**Finding the strain along [010] under uniaxial stress at which MgZnF4 (Cmmm) reaches a given mean nearest-neighbour distance**

Which strain along [010] under uniaxial stress gives MgZnF4 (Cmmm) a mean nearest-neighbour distance of 1.9623 Å, to within 0.0010 Å? Calculations with LDA in GPAW are used to find out. Consider only -1.6, -0.8, 0, +0.8 and +1.6 %, since runs at any other setting are not possible here.

At +0.8 %, the calculation yields 1.9706 Å.
With the value too high, the next setting is chosen on the side indicated by the fact that stretching a crystal usually moves its atoms apart. This is -0.8 %, and the result is 1.9594 Å.
We next take 0 %, between -0.8 % and +0.8 %, whose results enclose the target. It gives 1.9649 Å.
Result. Between -0.8 % and 0 % there is no further setting, and the target 1.9623 Å lies between their results. Neither is within the tolerance. The best available choice is 0 %, which gives 1.9649 Å. Interpolating linearly, the target corresponds to about -0.38 %.

The following table lists each run in turn, from first to last.

| strain (%) | mean nearest-neighbour distance (Å) |
|---|---|
| 0.8 | 1.9706 |
| -0.8 | 1.9594 |
| 0 | 1.9649 |